For NiPt (P3m1), we look for the biaxial strain in the (11-20) plane that gives an in-plane stress of -2.65 GPa within 0.60 GPa. The in-plane stress is calculated with PET-OMat-S, using UPET. Runs can be done at -1.6, -0.8, +0.8 and +1.6 %, and at no other setting.

The first run, at -1.6 %, gives -5.61 GPa. The next run uses -0.8 % and gives -2.85 GPa. This choice follows from two facts: the value so far is too low, and more stretching needs more tensile stress. No further runs are needed, because this value is within the tolerance. In total, the search took two runs.